Objective: identify which of 9 crystals of four elements has a maximum zone-centre phonon frequency without LO shift of 1172.2 cm⁻¹, within 20.0 cm⁻¹. The maximum zone-centre phonon frequency without LO shift is calculated with PET-MAD-S 1.6 in UPET, one candidate at a time.

For guidance, the already known mean atomic mass of the candidates is tabulated below.

| candidate | structure | mean atomic mass (u) |
|---|---|---|
| Sr4AlSbO8 | C2/m | 45 |
| WSiGe2O8 | Immm | 40 |
| Li4InCuSn2 | R-3m | 55 |
| K4TaGaCl12 | R-3m | 46 |
| YSc4BN6 | P3m1 | 30 |
| TiTa2Nb2Ru5 | P4/mmm | 110 |
| NbInS2O2 | Cmmm | 51 |
| Nb4VC2N3 | P-6m2 | 49 |
| KMg2GaS4 | I-42m | 36 |

Guide for crystals of four elements: a higher mean atomic mass mostly means a lower maximum zone-centre phonon frequency without LO shift, according to earlier results.

1. The search starts with Li4InCuSn2, which gives 386.6 cm⁻¹.
2. Since the value falls short of the target, YSc4BN6 is chosen next for its lower mean atomic mass of 30 u. Result: 1181.4 cm⁻¹.

This is the crystal sought, and the search ends.